# A search among crystals that contain aluminium for a prescribed formation energy

The question addressed is which of 13 crystals that contain aluminium reaches a formation energy of -0.31 eV/atom, within 0.02 eV/atom. The formation energy is obtained candidate by candidate from PBEsol calculations in VASP.

The candidates and their volume per atom, as known from earlier calculations, are given in the table below.

```
candidate             volume per atom (Å³)
Al2CuAuSe4 (I-4)                      22.5
Al6Cu3PtRu2 (P4/mmm)                  13.3
AlBiAsP (Pmm2)                        27.1
AlPt3 (I4/mcm)                        14.5
Al2Ga2SbAsP2 (P-4)                    22.8
AlRu (NiAs type)                      13.8
Al4B2O (Cm)                           15.1
Al3Pt (Cmmm)                          14.9
Ti2Al3NiRu4 (P4mm)                    13.4
AlGa5As3P3 (Cm)                       21.4
Sr2NbAlO6 (Fm-3m)                     11.7
AlAgTe2 (I-42d)                       29.9
Al3InSb3As (Cm)                       28.8
```

The choice of candidates is guided by earlier results for crystals that contain aluminium, in which a larger volume per atom mostly accompanies a higher formation energy.

1. Al6Cu3PtRu2 is calculated first. Its formation energy is -0.54 eV/atom.
2. Since the result is too low, the search moves to a larger volume per atom. The candidate Al4B2O, whose volume per atom is 15.1 Å³, gives -0.30 eV/atom.

This crystal therefore meets the target of -0.31 eV/atom, and the search concludes after two runs.